We want the biaxial strain in the (100) plane that brings the density of GaIn4As3P2 (Imm2) to 5.008 g/cm³, allowing 0.010 g/cm³ either way. Calculations with PBEsol in SIESTA settle this. Calculations are only available at the following settings: 0, +1, +2 and +3 %.

The first run, at 0 %, gives 5.116 g/cm³.

So far the result is too high. We know that stretching a crystal usually lowers its density, and that points the search toward +2 %. The run with +2 % gave 4.980 g/cm³.

With the target between the values at 0 % and +2 %, a run at +1 %, which sits between them, is the obvious next step. It gives 5.048 g/cm³.

The target of 5.008 g/cm³ lies between the results for +1 % and +2 %, which are neighbouring settings, but neither is within the tolerance. The closer one is +2 %, with 4.980 g/cm³. A straight line between the two results reaches the target at about +1.6 %.